### Finding a target shear modulus among crystals that contain barium

We look for a crystal with a shear modulus of 39.2 GPa, allowing 4.0 GPa, among 10 crystals that contain barium. One candidate at a time is calculated with PBEsol in VASP 6.6.1.

Earlier calculations give the mean nearest-neighbour distance for every candidate, as listed below.

| candidate | structure | mean nearest-neighbour distance (Å) |
|---|---|---|
| BaPdAs | P-6m2 | 2.80 |
| BaMgGe | half-Heusler | 3.14 |
| BaPd2SbP | P4mm | 2.68 |
| BaSrSi | half-Heusler | 3.34 |
| Ba2TiSnO6 | Fm-3m | 2.16 |
| BaClF | P4/nmm | 2.80 |
| BaCuSF | P4/nmm | 2.49 |
| BaNa2BrN | P4/mmm | 2.65 |
| Ba2CuO3 | Immm | 2.19 |
| BaSrZrTiO6 | Pmmm | 2.16 |

Within crystals that contain barium, the shear modulus has mostly been lower where the mean nearest-neighbour distance is larger, according to earlier results. This rule, limited to crystals that contain barium, steers the choice of candidates.

1. First calculated is BaMgGe, and the result is 8.8 GPa.
2. The value is too low. A smaller mean nearest-neighbour distance should help, so BaPdAs (2.80 Å) is next. Its result is 26.4 GPa.
3. Joining the last two results by a straight line, the target falls at a mean nearest-neighbour distance of roughly 2.55 Å. Among those left, BaCuSF with 2.49 Å is nearest, and its result is 32.5 GPa.
4. Because this is too low, we try Ba2CuO3, which has a smaller mean nearest-neighbour distance (2.19 Å), and obtain 41.3 GPa.

This crystal meets the target of 39.2 GPa, and the search stops after four runs.